**Which biaxial strain in the (001) plane gives Sc4InN5 (C2/m) the required density**

r2SCAN calculations in VASP 6.6.1 locate the biaxial strain in the (001) plane that gives Sc4InN5 (C2/m) a density of 5.031 g/cm³, within 0.010 g/cm³. The setup permits calculations at -1, 0, +1 and +2 % and at no other settings.

The search begins at 0 %, which gives 5.169 g/cm³. The current result is too high, and stretching a crystal usually lowers its density. The search therefore tries +1 % next and obtains 5.097 g/cm³. A straight line through the last two runs reaches the target at about +1.9 %. The nearest available setting is +2 %, which gives 5.026 g/cm³. This meets the target: +2 % gives 5.026 g/cm³, after three runs.

The table below gives the full sequence of runs, in the order in which we made them.

\begin{tabular}{lr}
\hline
strain (\%) & density (g/cm³) \\
\hline
0 & 5.169 \\
1 & 5.097 \\
2 & 5.026 \\
\hline
\end{tabular}